Determination of the strain along [11-20] under uniaxial stress that yields a prescribed volume per atom in C (P6_3/mmc)

The aim is a volume per atom of 8.44 Å³ for C (P6_3/mmc), with a tolerance of 0.01 Å³. The required strain along [11-20] under uniaxial stress is located by a series of GFN1-xTB calculations in tblite 0.8.0. The settings considered here are restricted to -4.5, -3, -1.5 and 0 %.

The search is begun at 0 %, where 8.52 Å³ is found. It is known that stretching a crystal usually gives it more volume. With the current value too high, the calculation was therefore repeated at -1.5 %, which yielded 8.44 Å³. The target is thus reached within the tolerance, and the search was completed after two runs.